So here's the problem: for As (R-3m), what share of As replaced by P gives a volume per atom of 18.9 Å³, to within 0.2 Å³? We'll work it out with rev-vdW-DF2 calculations in VASP. The set of possible runs is limited to 0, 25, 50, 75 and 100 %.

The first run, at 75 %, gives 18.2 Å³. The result is too low. To find out which direction helps, we make a second run at 100 %, which comes out at 16.1 Å³. That step went the wrong way, so we go to the other side, to 50 %. It gives 19.3 Å³. Neither 50 % nor 75 % gives a result within the tolerance of the goal, even though 18.9 Å³ lies between them and they are neighbours. The closer one is 50 %, which gives 19.3 Å³. Interpolating linearly between the two results, we would expect to reach the target at about 59 %.